Target effective electron mass in crystals that contain cadmium

The aim is to find which of 10 crystals that contain cadmium has an effective electron mass of 0.25 mₑ, within 0.02 mₑ. The effective electron mass is calculated for one candidate at a time with LDA in GPAW. Geometries come from a prior relaxation with PBE.

The following values of the band gap come from earlier calculations on the candidates.

| candidate | structure | band gap (eV) |
|---|---|---|
| Cd2As2O7 | C2/m | 1.409 |
| CrAlCdS4 | Imma | 0.713 |
| Zn3CdSe2S2 | P3m1 | 0.465 |
| MgZn2CdO4 | Amm2 | 0.636 |
| Cs2CdCl2F2 | I4/mmm | 3.096 |
| ZnCd2Se2S | I-4m2 | 0.499 |
| Cd3Sn2PbS6 | Pm | 0.414 |
| CaCdF4 | R-3m | 3.947 |
| K2CdSiSe4 | I-4 | 1.723 |
| Cs2CdCl3F | I4mm | 2.971 |

To steer the search, the trend from earlier results for crystals that contain cadmium is used. Where the band gap is larger, the effective electron mass is mostly larger as well.

Starting with Zn3CdSe2S2, the result is 0.08 mₑ. Since the value is below the target, a crystal with a larger band gap is chosen next. This is Cd2As2O7 (1.409 eV), which gives 0.26 mₑ. This is within the tolerance. The search ends after two runs with this crystal.